**InP (zinc blende): setting the volume per atom by changing the pressure**

This search looks for the pressure at which the volume per atom of InP (zinc blende) comes to 23.555 Å³, within 0.090 Å³. Each run uses PBEsol in VASP 6.6.1. Only the values 0, 1.5, 3 and 6 GPa can be sampled in the calculations.

The search begins at 0 GPa, which gives 25.399 Å³.

The value so far is too high. We know that pressure lowers the volume per atom. The next run therefore used 1.5 GPa. It gave 24.865 Å³.

The last two runs, joined by a straight line, point to about 5.2 GPa. At 6 GPa, the nearest available setting, the result is 23.550 Å³.

This is within the tolerance of the target. The search ends here.